At which uniaxial strain along z does the pressure of SiO2 (P3_221) come to 1.3 GPa, within 0.1 GPa? This is determined from PBEsol calculations carried out in the unnamed code. The set of settings at which runs are possible is limited to -3, -2.25, -1.5 and -0.75 %.

The search begins at -1.5 %, where the value is 0.6 GPa. The current value is too low. It is known that stretching a crystal lowers the pressure in it. The search therefore moves to -2.25 %, which yields 0.9 GPa. From a linear estimate based on the last two runs, the target lies at about -3.25 %. The next run is therefore made at -3 %, the nearest available setting, and gives 1.3 GPa. Since this is within the tolerance, the search terminates here, having required three runs.